Which pressure gives YSbTe4 (P-6m2) the wanted density of states near the Fermi level

Target: a density of states near the Fermi level of 0.610 states/eV per atom, within 0.004 states/eV per atom, for YSbTe4 (P-6m2). Setting varied: pressure. Method: PBE in FLEUR. Calculations are available only at 0, 1.5, 3 and 4.5 GPa.

A first calculation at 3 GPa returns 0.595 states/eV per atom.

The value lies below the target. With one point the direction is unknown, so a second run follows at 4.5 GPa, giving 0.609 states/eV per atom.

The value falls within the tolerance, and no further runs are needed.